For AlGaIn6N8 (P3m1), we search for the biaxial strain in the (0001) plane that gives a density of 6.61 g/cm³ within 0.01 g/cm³, calculating each setting with r2SCAN in VASP. Keep in mind that calculations are available only at -1.2, 0, +1.2 and +2.4 %, so the answer has to be one of these settings.

The first run, at 0 %, gives 6.51 g/cm³. So far the result is too low. Recall that stretching a crystal usually lowers its density. Following that, we try -1.2 % next and obtain 6.61 g/cm³. This meets the target of 6.61 g/cm³ within the tolerance, so no further runs are needed.